Calculations (PET-OMat-S, UPET) are used to find at which share of Si replaced by Ge the lattice parameter a of Mg2Si (antifluorite) equals 6.412 Å, to within 0.002 Å. No settings other than 0, 25, 50, 75 and 100 % can be run.

A first run at 25 % gives 6.376 Å. Too low, but one run does not show which way to go. At 0 %, 6.366 Å is obtained. Since the last step was in the wrong direction, the next run is at 75 %: 6.397 Å. The value moved toward the target without reaching it. At 100 %, further along, 6.411 Å is obtained. This meets the target of 6.412 Å within the tolerance. No further runs were made.